At which biaxial strain in the (010) plane does the in-plane stress of AlInSbN (Cm) come to 1.53 GPa, within 0.20 GPa? PET-MAD-S 1.6 calculations in UPET were used to find out. The calculations could be set up at -2, -1, +1 and +2 % and at no other settings.

The starting point was -1 %. The result was -1.19 GPa.
The last result was too low. The next setting, +1 %, was chosen on the side indicated by the fact that more stretching needs more tensile stress. It gave 0.94 GPa.
By linear estimate from the two latest runs, the target lay near +1.6 %. The next run used +2 % and gave 1.61 GPa.
At +2 %, the value of 1.61 GPa was within tolerance, and the search ended after three runs.

All runs from the steps above were collected in the table below, earliest first.

| strain (%) | in-plane stress (GPa) |
|---|---|
| -1 | -1.19 |
| 1 | 0.94 |
| 2 | 1.61 |